# Strain normal to the plane of Nb3CN2 (P-3m1) as a function of biaxial strain in the (0001) plane

Target: a strain normal to the plane of 1.6 % for Nb3CN2 (P-3m1), within 0.3 %. Setting varied: biaxial strain in the (0001) plane. Method: PET-MAD-S 1.6 in UPET 0.3.1. The data set covers -2.4, -1.2, +1.2 and +2.4 % and no other settings.

We start at +2.4 %. This gives −3.4 %. Because a crystal that is stretched in a plane usually gets thinner across it, a value that is too low calls for a move to −1.2 %. The run with −1.2 % gives 1.6 %. That is within the tolerance. In total the search took two runs.